From a set of 8 sheets that contain chlorine, a crystal with a minimum direct gap of 2.57 eV, allowing a deviation of 0.20 eV, is to be found. Each candidate is calculated individually in the unnamed plane-wave code at the r2SCAN+rVV10 level.

The following table lists the mean nearest-neighbour distance of every candidate, as known from earlier calculations.

```
candidate           form  mean nearest-neighbour distance (Å)
ZnCl2       single layer                                2.455
Hf4BrN4Cl3  single layer                                2.289
Sc2CCl2         2 layers                                2.431
LiBiBr2Cl2  single layer                                2.670
Ti4BrN4Cl3  single layer                                2.157
MgCl2       single layer                                2.500
TiAsCl      single layer                                2.506
Ti2BrN2Cl       3 layers                                2.172
```

Earlier results for sheets that contain chlorine show that those with a larger mean nearest-neighbour distance mostly have a larger minimum direct gap. This is used to guide the choice of candidates. The calculation of MgCl2 is carried out first and gives 7.03 eV. This result is above the target, so a crystal with a smaller mean nearest-neighbour distance is taken next: Ti2BrN2Cl, whose mean nearest-neighbour distance is 2.172 Å. It gives 0.15 eV. From the last two results, a linear estimate points to a mean nearest-neighbour distance of roughly 2.287 Å. Among those left, Hf4BrN4Cl3 is closest with 2.289 Å. It returns 2.56 eV. The target is thereby met within the tolerance, and this crystal is taken as the one looked for.